The target is a transverse strain of 0.16 % for BN (wurtzite), with a tolerance of 0.03 %. We vary the strain along [1-100] under uniaxial stress and compute each setting with LDA in SIESTA. The setup permits runs at -2.4, -1.2, +1.2 and +2.4 %. No intermediate or further settings enter the calculation.

Starting at -1.2 %, we find 0.11 %. The current value is too low. Since a crystal that is stretched in one direction usually shrinks across it, the search moves to -2.4 %, which gives 0.24 %. Neither -2.4 % nor -1.2 % gives a result within the tolerance, although the target of 0.16 % lies between them and no setting exists in between. The closer of the two is -1.2 % with 0.11 %. Drawing a straight line between both results, we estimate -1.7 %.